# Search among crystals of three elements for a specified value of the band gap

Calculations with HSE06@PBE in GPAW 26.7.0 are used to find, among 10 crystals of three elements, a crystal whose band gap equals 3.56 eV to within 0.10 eV. Only one candidate is calculated at a time. The geometries were not relaxed in these calculations but had been optimized earlier with PBEsol.

The candidates are listed below together with their mean atomic masses, which are known in advance.

| candidate | structure | mean atomic mass (u) |
|---|---|---|
| Cd3HgTe4 | Pm | 131 |
| CsPbBr3 | Pnma | 116 |
| Ga6AsN5 | P31m | 47 |
| Al3AsP2 | Imm2 | 36 |
| ZrHfO4 | I-4m2 | 56 |
| SrZrO3 | Amm2 | 45 |
| TlPbBr3 | cubic perovskite | 130 |
| CsPbI3 | P4/mbm | 144 |
| Al3InN4 | I4/mmm | 31 |
| LiAsO3 | R-3c | 26 |

The choice of the next candidate was guided by earlier results for crystals of three elements, according to which the band gap mostly falls as the mean atomic mass rises. The search is started with TlPbBr3, which gives 1.85 eV. With the result below the target, ZrHfO4 is selected next for its lower mean atomic mass of 56 u. This yields 6.03 eV. With the result above the target, CsPbBr3 is selected next for its higher mean atomic mass of 116 u. This yields 3.62 eV. This crystal is thus the one sought, and no further candidates were calculated. In total, three runs were made.